**Finding a match for a given mean nearest-neighbour distance in crystals that contain tin**

There are 16 crystals that contain tin. We need one with a mean nearest-neighbour distance of 1.8269 Å within 0.0400 Å. Each candidate is run separately with MACE-MPA-0 in MACE 0.3.16. Known mean atomic mass for all candidates:

| candidate | structure | mean atomic mass (u) |
|---|---|---|
| TiSnPbC | P3m1 | 96.45 |
| Ba3TiSn2O9 | P4/mmm | 56.08 |
| Ga2Ni3Sn2 | Cm | 78.99 |
| ZrSnPb2O6 | Fm-3m | 72.03 |
| WSnO5 | I4mm | 54.65 |
| CeNiSn | P6_3/mmc | 105.84 |
| Zr4TiSn3O16 | Pmm2 | 42.70 |
| HfCd2SnO6 | R3 | 61.80 |
| MgSnO3 | Pnma | 38.20 |
| Si3SnO8 | P2/m | 27.58 |
| Ti4GaSn | P-3m1 | 63.32 |
| Sr2HfSnO6 | Fm-3m | 56.84 |
| TaFeSnPbO6 | F-43m | 65.87 |
| CdCuAgSnSe4 | I-4 | 89.80 |
| SrAl2SnO6 | R32 | 35.63 |
| LiCdSn | P6_3/mmc | 79.35 |

In earlier results for crystals that contain tin, mean atomic mass and mean nearest-neighbour distance mostly rise together. A higher mean atomic mass points to a larger mean nearest-neighbour distance. The next candidate is picked on that basis.

Start: Zr4TiSn3O16, with a mean nearest-neighbour distance of 2.0784 Å.

The result is above target. We move to a lower mean atomic mass and pick Si3SnO8 (27.58 u). Result: 1.8297 Å.

This crystal fits the target 1.8269 Å. The search ends here, after two runs.